**Adjusting the pressure until TaGaAs2Br2 (Pm) has the wanted lattice parameter b**

The question is at which pressure the lattice parameter b of TaGaAs2Br2 (Pm) reaches 3.584 Å, within 0.002 Å. I answer it with PBE+D3(BJ) calculations in VASP 6.6.1. Keep in mind that the setup allows 0, 0.5, 1 and 1.5 GPa and nothing else.

At 0 GPa, the first run comes out at 3.597 Å. So far the value comes out too high. I choose 0.5 GPa next because pressure usually shortens the lattice parameters, and it gives 3.585 Å. It falls within the tolerance, which ends the search after two runs.